**Selecting from crystals that contain lithium by effective hole mass**

One candidate at a time, the effective hole mass of 10 crystals that contain lithium is calculated with PW91 in SIESTA until one lies within 0.1 mₑ of 1.4 mₑ.

From earlier calculations, the minimum direct gaps of the candidates are as follows.

```
candidate      structure  minimum direct gap (eV)
Li2TaNbO6            R-3                    2.861
LiZnAlF6            P312                    5.966
NaLiS       half-Heusler                    3.067
Li2Al3AuO6          C2/m                    2.752
LiBO2             P2_1/c                    5.428
Li4AgCl5            Immm                    3.652
Li2TiWO6              R3                    3.569
Li2TaNbO6             R3                    3.389
Na3LiI4            P-43m                    4.024
LiBiTe2             R-3m                    1.085
```

Earlier results for crystals that contain lithium show that those with a larger minimum direct gap mostly have a larger effective hole mass, and this guides the choice.

1. For Li2Al3AuO6, the first candidate, the effective hole mass comes out as 0.4 mₑ.
2. Since the result is below the target, the next candidate has a larger minimum direct gap. The choice is LiBO2 (5.428 eV), which gives 2.2 mₑ.
3. Drawing a straight line through the two latest results gives a minimum direct gap of about 4.239 eV. Among the remaining crystals, Na3LiI4 (4.024 eV) is nearest, with a result of 1.4 mₑ.

Here the search stops, since this crystal meets the target within the tolerance.